# Adjustment of biaxial strain in the (0001) plane to reach the required density of SiC (P6_3mc)

Calculations with RPBE in SIESTA were run to find the biaxial strain in the (0001) plane that brought the density of SiC (P6_3mc) to 3.07 g/cm³ within 0.01 g/cm³. Runs were possible only at 0, +0.8, +1.6 and +2.4 %.

Run one was done at 0 % and gave 3.11 g/cm³.

The last result was too high. The next setting, +0.8 %, was chosen on the side indicated by the fact that stretching a crystal usually lowers its density. It gave 3.07 g/cm³. This was within the tolerance, and the search ended after two runs.